Of 10 crystals that contain indium, the one whose elastic constant C12 equals 81.9 GPa to within 3.0 GPa is to be identified. Calculations are done singly, with PBEsol using Quantum ESPRESSO 7.5.

The candidates and their formation energy, as obtained in earlier calculations, are as follows.

```
candidate  structure  formation energy (eV/atom)
In2SbP         P-4m2                       −0.09
ScInN2        P4/nmm                       −0.96
YScInN3         P3m1                       −1.25
LiIn2Ir      Heusler                       −0.34
AlGaIn2O6      P-6m2                       −2.09
CuInS2          R-3m                       −0.39
RbCaInP2       P-4m2                       −0.54
Y3InN4          R-3m                       −1.38
AlIn2As3       P-3m1                       −0.11
KInS2           R-3m                       −0.95
```

Earlier results for crystals that contain indium show that those with a higher formation energy mostly have a lower elastic constant C12. This trend guides the choice of candidates here.

Starting with KInS2, the result was 36.7 GPa. Too low. Following the rule of thumb, Y3InN4 was chosen next for its lower formation energy of −1.38 eV/atom, and it gave 102.6 GPa. A linear estimate from the last two results placed the target at a formation energy of about −1.24 eV/atom. The nearest candidate left was YScInN3 (−1.25 eV/atom), which gave 111.0 GPa. The rule of thumb did not hold for YScInN3, whose result lies further from the target. The formation energy alone is not decisive, so the search proceeds. As the value is too high, the search moved to a higher formation energy, choosing ScInN2 (−0.96 eV/atom). The calculation gave 79.8 GPa. The result matches the target of 81.9 GPa, so this is the crystal that was looked for. The search took four runs.